Finding the share of Cd replaced by Hg that gives Cd4TeSeS2 (Amm2) the wanted Debye temperature

My target is a Debye temperature of 179.69 K for Cd4TeSeS2 (Amm2), with a tolerance of 4.00 K. I vary the share of Cd replaced by Hg and calculate each setting with Stillinger-Weber in LAMMPS. I have set up calculations at 0, 25, 50, 75 and 100 % only. Settings between these values are not possible.

My first calculation was at 25 %. The result is 233.71 K. The value is above the target, and with a single point I cannot tell which way to move. I tried 0 % next and got 262.48 K.

On a linear estimate through the last two runs, the target lies at about 72 %. I used 75 %, the nearest available, and obtained 188.52 K. The change was in the right direction but too small. At 100 %, further along, the result is 169.92 K. Neither 75 % nor 100 % gives a result within the tolerance, although they are neighbouring settings and the target of 179.69 K lies between their results. The nearest I can get is 75 %, with 188.52 K. By a straight line between the two results, the target would be reached at about 87 %.